Pressure needed for a given Fermi velocity in Pb (fcc)

Runs with PBEsol in Quantum ESPRESSO are used to find the pressure at which Pb (fcc) reaches a Fermi velocity of 15.07 ×10⁵ m/s. A deviation of up to 0.04 ×10⁵ m/s is accepted. We can run at 0, 1, 2 and 4 GPa. No other settings are possible.

The first run, at 2 GPa, gives 14.70 ×10⁵ m/s. The value is too low. With one point the direction is unclear. At 1 GPa, the second run gives 14.49 ×10⁵ m/s. A straight line through the two latest points suggests 3.8 GPa. Running at 4 GPa, as close as the settings allow, gives 15.05 ×10⁵ m/s. The tolerance is met, so the search ends. It took three runs in total.